To find at which biaxial strain in the (001) plane the volume per atom of AlB2N3 (Cm) comes to 8.741 Å³, within 0.020 Å³, we ran calculations with r2SCAN+rVV10 in VASP. Runs are possible at -1, 0, +1 and +2 % and at no other setting.

At 0 %, the first calculation gives 8.581 Å³.

The value so far is too low. Since stretching a crystal usually gives it more volume, the next run moves to +2 %, which gives 8.885 Å³.

The straight line through the last two points crosses the target at about +1.1 %. Running at +1 %, the closest available setting, gives 8.733 Å³.

That is within the accepted range of the target, so the search finishes here.